CdPbSe2 (R3m) with the pressure varied to match a required lattice parameter c

For CdPbSe2 (R3m), the question was which pressure would bring the lattice parameter c to 24.4932 Å, within 0.0200 Å. Runs with PET-MAD-S 1.6 in UPET 0.3.1 were made to settle it. Only 0, 1, 2 and 4 GPa were open to calculation, so the answer had to be chosen from among these values.

At 0 GPa, the first calculation gave 24.8061 Å. The result so far was too high. Since pressure usually shortens the lattice parameters, the next run used 2 GPa, which gave 24.5046 Å. With the result inside the tolerance around the target of 24.4932 Å, the search finished after two runs.